Target: a maximum zone-centre phonon frequency without LO shift of 136 cm⁻¹ (tolerance 1 cm⁻¹) for ZrHf (WC type), to be reached by adjusting the pressure. Method PBE, code GPAW 26.7.0. The available settings are 0, 1.5, 3 and 4.5 GPa, and runs at any other setting are not possible.

The search begins at 0 GPa, which gives 126 cm⁻¹. Too low at the extreme setting, so the next run moves inward. At 3 GPa the result is 138 cm⁻¹. Next is 1.5 GPa, between 0 GPa and 3 GPa, whose results enclose the target. It gives 132 cm⁻¹. The target, 136 cm⁻¹, lies between the results for 1.5 GPa and 3 GPa, which are adjacent settings. Both miss the tolerance. Closest: 3 GPa (138 cm⁻¹). A straight line between the two points gives about 2.5 GPa.

The following table gives all runs in the order in which they were carried out.

```json
[
  {"pressure (GPa)": 0, "max. phonon at Γ, no LO shift (cm⁻¹)": 126},
  {"pressure (GPa)": 3, "max. phonon at Γ, no LO shift (cm⁻¹)": 138},
  {"pressure (GPa)": 1.5, "max. phonon at Γ, no LO shift (cm⁻¹)": 132}
]
```